Finding a crystal with a wanted formation energy among crystals of four elements

Target: a formation energy of -1.3062 eV/atom, within 0.0400 eV/atom, among 11 crystals of four elements. Candidates are computed one by one using PBE in VASP 6.6.1.

The mean atomic mass is already known for all candidates:

```
candidate,structure,mean atomic mass (u)
InAuH2O4,Pm,47.23
K2SnAs2S6,P-3,49.01
ScAlBN3,P3m1,20.79
MgCu2SiO4,P-3m1,30.43
Zn3Cd2Te3Se2,R3m,96.17
Cr2CoAuO4,C2/m,52.99
Ti2VCo3Si3,Amm2,45.30
CaFe2PbO6,P4/mmm,45.50
In2CdSnO6,P-6m2,55.68
Cd2HgSeS2,P3m1,94.75
Nd4Fe16B3C,P-6m2,63.12
```

Among crystals of four elements, a higher mean atomic mass has mostly gone with a higher formation energy in earlier results. The choice follows this. The search begins with CaFe2PbO6, at -1.5404 eV/atom. Below the target, hence In2CdSnO6 next, whose mean atomic mass of 55.68 u is higher. Result: -1.2889 eV/atom. That is within tolerance. This crystal is the one looked for, and the search ends.